Which strain along [001] under uniaxial stress gives Al6AsP5 (Cm) a volume per atom of 20.69 Å³? The tolerance is 0.02 Å³. Runs with r2SCAN in VASP settle this. Each run must use one of the settings -2, -1, 0, +1 and +2 %.

A first calculation at 0 % yields 20.86 Å³.
It is known that stretching a crystal usually gives it more volume. The value reached so far is too high. The next run therefore uses -1 %. Its result is 20.75 Å³.
The last two runs define a straight line. It meets the target at about -1.5 %. At -2 %, the nearest setting, the value is 20.65 Å³.
Between -2 % and -1 % there is no further setting. Their results enclose the target of 20.69 Å³. Each misses the tolerance. The best available result is 20.65 Å³, from -2 %. Interpolating linearly gives about -1.6 % for the target.